Finding the pressure at which Ba2NbBiO6 (P4/mmm) reaches a target lattice parameter a

We sought the pressure at which the lattice parameter a of Ba2NbBiO6 (P4/mmm) reaches 4.235 Å, within 0.003 Å, using WC calculations in SIESTA. Runs can be carried out only at 0, 1.5, 3, 4.5 and 6 GPa, with no intermediate settings.

At 0 GPa, the initial run returns 4.291 Å. So far the value is too high. It is known that pressure usually shortens the lattice parameters, and the search therefore continues with 1.5 GPa, for which we obtain 4.276 Å.

A straight line through the last two runs reaches the target at about 5.6 GPa. The nearest available setting is 6 GPa, which gives 4.235 Å. Since this is within the tolerance, the search is complete after three runs.